We want to find the strain along [111] under uniaxial stress that brings the mean nearest-neighbour distance of ZnSe (zinc blende) to 2.435 Å, give or take 0.001 Å, using r2SCAN in VASP 6.6.1. Runs can be done at -2, -1, 0, +1 and +2 %, but not at any setting in between or beyond.

The first run, at 0 %, gives 2.453 Å.
The value we have is too high, and we know that stretching a crystal usually moves its atoms apart. That points us to −2 %. This run gives 2.435 Å.
This result is close enough, so no further runs are needed.